For NaNbO3 (R-3), the strain along [11-20] under uniaxial stress that brings the volume per atom to 13.29 Å³ within 0.01 Å³ was sought through calculations with PBE in the unnamed plane-wave code. The settings available for the runs are limited to -2, -1, 0, +1 and +2 %.

The search was begun at −1 %, where 13.24 Å³ was obtained. The result up to this point was too low. This, together with the fact that stretching a crystal usually gives it more volume, led to 0 % being calculated next, and 13.29 Å³ was obtained. As this falls within the tolerance, no further settings were examined.